This section determines the pressure at which CoCu2Ag (P4/mmm) attains a volume per atom of 12.99 Å³, within 0.03 Å³, using PBE calculations carried out in VASP. Calculations are available at 0, 2.5, 5 and 7.5 GPa and at no other settings.

A first calculation is made at 0 GPa and returns 13.25 Å³.

The value so far is too high. Since pressure lowers the volume per atom, the next setting is 2.5 GPa, which gives 13.01 Å³. That is close enough to the target of 12.99 Å³, so no further run is needed.